### Screening crystals that contain nitrogen by density

Which of 16 crystals that contain nitrogen has a density of 7.435 g/cm³, to within 0.200 g/cm³? We calculate the density one candidate at a time with WC in GPAW. For guidance, the table below gives the known mean atomic mass of each candidate.

```
candidate             mean atomic mass (u)
Sn3N4 (Fd-3m)                        58.88
AlB2N3 (Imm2)                        15.10
NaZnN (half-Heusler)                 34.13
NaGeNO (R3m)                         31.41
ScN (NiAs type)                      29.48
MnN (rock salt)                      34.47
Zr2TiTaN2 (Amm2)                     73.21
YAl2N3 (P-3m1)                       30.82
VN (NiAs type)                       32.47
GaBSbN (P3m1)                        54.08
ZrInN2 (P4/nmm)                      58.51
TiN (rock salt)                      30.94
NbVN2 (Pmm2)                         42.97
TaN (NiAs type)                      97.48
InAlN2 (R-3m)                        42.45
YAlN2 (R-3m)                         35.98
```

The choice is guided by a trend seen in earlier results for crystals that contain nitrogen: a higher mean atomic mass mostly means a higher density.

1. The first candidate is InAlN2, and its density comes out as 6.753 g/cm³.
2. The result is below the target. Next is NbVN2, with a higher mean atomic mass of 42.97 u, which gives 7.434 g/cm³.

This crystal meets the target of 7.435 g/cm³, so the search stops after two runs.